### Going through films that contain hydrogen to match an electron affinity

The goal is to find, among 13 films that contain hydrogen, one with an electron affinity of 1.7 eV to within 0.1 eV. We compute the electron affinity candidate by candidate, using r2SCAN in the unnamed plane-wave code.

We can write down the band gap for each candidate, since earlier calculations already give it:

| candidate | crystal structure | film | band gap (eV) |
|---|---|---|---|
| HC2N3(110) | Cmc2_1 | 7.7 Å | 3.38 |
| RbBH4(001) | – | 10 Å, H at the surface | 6.38 |
| Cd3H2F4(111) | – | 10 Å, H at the surface | 2.73 |
| KAlHF3(100) | – | 7 Å, H at the surface | 6.42 |
| Li2HIO(001) | Pnma | 13.0 Å | 4.40 |
| Li4HN(110) | I4_1/a | 6.8 Å | 2.11 |
| LiH(110) | rock salt | 8.5 Å | 3.81 |
| Rb3B3H8Cl4(001) | – | 10 Å, Cl at the surface | 1.68 |
| MgH2(001) | rutile | 13.5 Å | 3.98 |
| Li2HCl(10-10) | R-3m | 3.8 Å | 3.75 |
| InHO2(110) | Pmn2_1 | 13.6 Å | 2.15 |
| Ge3H(111) | – | 10 Å, H-capped, H at the surface | 0.78 |
| LaHS(100) | P4/nmm | 4.1 Å | 2.88 |

We can lean on earlier results here. For films that contain hydrogen, a larger band gap mostly comes with a smaller electron affinity.

First up is KAlHF3(100), at 1.0 eV. The result lies below the target. The next candidate therefore has a smaller band gap, namely RbBH4(001) at 6.38 eV, and gives 0.5 eV. That didn't go as expected. With RbBH4(001) we landed further from the target, so clearly the band gap isn't all that matters. Since the result is too low, the next candidate has a smaller band gap. Li2HIO(001) (4.40 eV) gives 1.7 eV. That matches 1.7 eV, so the search ends here after three runs.